At what pressure does the band gap of CsInO2 (P6_3/mmc) reach 2.939 eV, to within 0.030 eV? We answer this with calculations using r2SCAN in GPAW 26.7.0. It should be borne in mind that the atomic positions and cell shapes come from a prior relaxation with PBEsol. The settings at which a run can be made are 0, 4, 8 and 16 GPa, and none besides.

At 0 GPa the calculation gives 2.758 eV.

With the first run made at a limit of the range and its value too low, settings on only one side are left for consideration. 8 GPa is selected next. The result is 3.124 eV.

Drawing a straight line through the two most recent results, we expect the target near 4.0 GPa. We therefore run at 4 GPa, the closest setting to hand, and obtain 2.955 eV.

This lies within the tolerance, so we are finished after three runs.